At what biaxial strain in the (001) plane does the volume per atom of Ca2ZnN2 (I4/mmm) come to 15.78 Å³, within 0.04 Å³? This is answered by calculations with PBEsol, carried out in VASP 6.6.1. Within this data set, results can only be looked up at 0, +0.8, +1.6 and +2.4 %.

A first run is made at 0 %. It gives 15.70 Å³. We know that stretching a crystal usually gives it more volume. With the value so far too low, the next run is placed at +0.8 %. It gives 15.91 Å³. No available setting gives a result close enough to 15.78 Å³. The target lies between the results of two neighbouring settings, 0 % and +0.8 %, and neither is within the tolerance. 0 % comes closest, with 15.70 Å³. On a straight line between the two results, the target falls at about +0.30 %.